Searching crystals of space group Cm that contain germanium for a chosen lattice parameter b

This search goes through 11 crystals of space group Cm that contain germanium, calculating one lattice parameter b at a time with Tersoff in LAMMPS 22 Jul 2025, until one comes within 0.005 Å of 3.875 Å.

For every candidate, the mean atomic mass is already known. It is given in the following table.

| candidate | mean atomic mass (u) |
|---|---|
| Si7Ge3 | 41 |
| SiGe7 | 67 |
| Si9Ge | 33 |
| SiGe11 | 69 |
| Si2Ge | 43 |
| Si11Ge | 32 |
| Si13Ge | 31 |
| Si3Ge5 | 56 |
| Si4Ge | 37 |
| Si5Ge2 | 41 |
| Si7Ge | 34 |

Earlier results for crystals of space group Cm that contain germanium show that those with a higher mean atomic mass mostly have a larger lattice parameter b. We use this to guide the choice of the next candidate.

First, we calculate SiGe11. The result is 3.987 Å. That is too high. Moving to a lower mean atomic mass, we take Si4Ge, whose mean atomic mass is 37 u. Its result is 3.873 Å. That is close enough to 3.875 Å, and the search among the crystals is complete.